### The lattice parameter c of MgTiO3 (P4mm) as a function of pressure

For MgTiO3 (P4mm), we seek the pressure at which the lattice parameter c equals 4.4946 Å within 0.0200 Å, using SCAN calculations in VASP. For reference, the available settings are 0, 5, 10 and 15 GPa, and no others.

A first run is made at 5 GPa. The result is 4.3062 Å. So far the result is too low, and pressure usually shortens the lattice parameters. The search therefore continues with 0 GPa, and the value becomes 4.5073 Å. That is close enough to the target of 4.4946 Å, and the search stops here.